**Finding the thickness of a film with (11-20) faces at which AlGaAsN (P3m1) reaches a given ionisation energy**

Using PBEsol in the unnamed code, we search for the thickness of a film with (11-20) faces at which the ionisation energy of AlGaAsN (P3m1) lies within 0.03 eV of 5.04 eV. The setting cannot be varied freely here, because results can be obtained at 5.3, 7, 8.8 and 10.6 Å and at no other values.

Our first run is made at 8.8 Å, and it gives 4.61 eV.

Because the value is too low and one point fixes no direction, we take a second point at 5.3 Å, where we find 5.03 eV.

This is within the tolerance of the target, so the search ends here.